The biaxial strain in the (110) plane is to be found at which Al2CdS4 (I-4) has a volume per atom of 23.1 Å³, within 0.1 Å³. Calculations are done with r2SCAN in VASP. Runs can be performed at the following settings only: -1.2, 0, +1.2 and +2.4 %.

First, 0 % is tried, giving 22.7 Å³.

The value so far is too low. Since stretching a crystal usually gives it more volume, +1.2 % was run next. It gave 23.1 Å³. This is close enough to the target. The search was completed in two runs.